This entry searches 15 crystals of space group P-6m2 that contain germanium for a density of states near the Fermi level of 0.898 states/eV per atom, within 0.030 states/eV per atom. Each candidate is calculated in turn with PBE in VASP.

For each candidate, the volume per atom is known from earlier calculations. The values follow.

```
candidate   volume per atom (Å³)
Co2PdRuGe2                 13.46
Co2NiSiGe                  12.39
Na6GeO                     23.17
Zr4ZnGeC2                  16.94
TiMoGe2                    16.13
Ti2Co2SiGe                 13.74
Ta4AlGeC2                  14.41
CdAu2Pt2Ge                 17.45
Fe3GeS4O                   17.04
Co2PdPtGe2                 13.99
BaAlGe                     28.68
InAg4Ge                    19.22
LaInGe                     26.58
Pt4Si3Ge3                  17.32
ZrWGe2                     18.81
```

Earlier data on crystals of space group P-6m2 that contain germanium link the volume per atom to the density of states near the Fermi level. A larger volume per atom there mostly means a lower density of states near the Fermi level. This directs the search.

The first run is for TiMoGe2. Its density of states near the Fermi level is 0.588 states/eV per atom.

Below the target. The search turns to Co2NiSiGe, whose volume per atom is 12.39 Å³, a smaller value. Its result is 0.890 states/eV per atom.

The crystal meets the target. No further candidates are needed.